Finding the right biaxial strain in the (001) plane for a chosen minimum direct gap in Cu2HgGeS4 (I-42m)

We look for the biaxial strain in the (001) plane that gives Cu2HgGeS4 (I-42m) a minimum direct gap of 0.446 eV, within 0.010 eV. Each run is an r2SCAN calculation in VASP. Runs were possible at a fixed set of settings only. These were -2, -1, 0 and +1 %.

A first calculation at 0 % gives 0.319 eV.

The result is below the target. We need a second point to learn the direction. At -1 %, we get 0.397 eV.

A linear estimate puts the target at roughly -1.6 %. We try -2 %, the nearest setting, and get 0.441 eV.

The target is reached, and the search ends after three runs.